### Search among crystals that contain tin for a target density of states near the Fermi level

Among 12 crystals that contain tin, we looked for a density of states near the Fermi level of 0.22 states/eV per atom to within 0.01 states/eV per atom, calculating one candidate at a time with GFN1-xTB in tblite.

The volume per atom of each candidate was already known from earlier calculations and is listed below.

| candidate | volume per atom (Å³) |
|---|---|
| Si3Ge2SnC2 (R3m) | 16.554 |
| Si2Ge5Sn (R3m) | 24.634 |
| Si2SnC5 (P3m1) | 10.655 |
| Ge7Sn (P-43m) | 25.175 |
| SiGe6Sn (R3m) | 25.013 |
| Ge7Sn (Pmm2) | 25.170 |
| Ge7Sn (R3) | 22.726 |
| Ge7Sn (Cm) | 25.175 |
| Ge4SnC3 (P3m1) | 15.993 |
| Si6SnC3 (Cm) | 14.300 |
| Si3GeSnC3 (Pmm2) | 13.759 |
| SiGe6Sn (Cm) | 24.925 |

We used a trend from earlier results for crystals that contain tin: those with a larger volume per atom mostly have a lower density of states near the Fermi level. First calculated was Si2Ge5Sn, with a density of states near the Fermi level of 0.06 states/eV per atom. The value was below the target. We moved to a smaller volume per atom and took Si3Ge2SnC2 (16.554 Å³), which gave 0.22 states/eV per atom. With 0.22 states/eV per atom, Si3Ge2SnC2 met the target of 0.22 states/eV per atom. The search took two runs.